The task is to find which of 15 crystals that contain aluminium has an elastic constant C44 of 58.41 GPa, within 3.00 GPa. We calculate the elastic constant C44 for one candidate at a time with SevenNet-l3i5 in SevenNet. Earlier calculations give the volume per atom for each of the candidates, as listed below.

```
candidate            volume per atom (Å³)
Al3Mo (I4/mmm)                     15.236
AlTlCdTe4 (I-4)                    35.712
Ta2Al3Ir (P6_3/mmc)                15.574
AlInSe3 (R32)                      23.863
AlFeBi2O6 (R3)                     12.121
BaAlGaO3F2 (P-62c)                 13.636
AlW6Si (Pm-3)                      15.693
AlIn4N5 (R-3m)                     12.123
AlGaCu2O4 (P-3m1)                  10.771
LiAlNi4Se8 (F-43m)                 19.458
AlGaAu2O4 (P-3m1)                  12.037
GaAlN2 (P4/mmm)                     9.122
AlAg2 (I4/mmm)                     17.120
Al2In4As3N3 (P3m1)                 20.084
ZrAlIr4 (F-43m)                    16.712
```

Among crystals that contain aluminium, a larger volume per atom mostly goes with a lower elastic constant C44, according to earlier results. That helps us decide which candidate to try.

Our first candidate, AlIn4N5, gives an elastic constant C44 of 81.52 GPa. The value is above the target, so we go to a larger volume per atom. Al3Mo, with 15.236 Å³, gives 56.42 GPa. With this result, the crystal we were after has been found.